We searched 8 crystals of space group Pmn2_1 that contain oxygen for a band gap of 1.27 eV within 0.10 eV, running r2SCAN in Quantum ESPRESSO on one candidate at a time. The geometries used here came from an earlier relaxation with PBEsol.

The known mean atomic mass of all candidates is given below.

```
candidate  mean atomic mass (u)
TaNbO5                       51
ZnBeO2                       27
KLaSiCO6                     31
Li3VO4                       17
KLaC2O6                      30
YTi2AuO6                     48
RuSO                         50
RhIrO4                       60
```

We relied on a trend seen earlier for crystals of space group Pmn2_1 that contain oxygen, where those with a higher mean atomic mass mostly had a smaller band gap. The search began with KLaSiCO6, at 4.42 eV. This was too high, so the next candidate had a higher mean atomic mass: RhIrO4, at 60 u. It gave 0.00 eV. A straight line through the last two results put the target at a mean atomic mass of about 52 u. Of those left, TaNbO5 came nearest, at 51 u, and gave 2.47 eV. The results from three runs and the search rule narrowed the mean atomic mass of the wanted crystal to between 51 u and 60 u. No untried candidate fell inside those bounds, so the search ended without a find. The closest value obtained was 2.47 eV, for TaNbO5.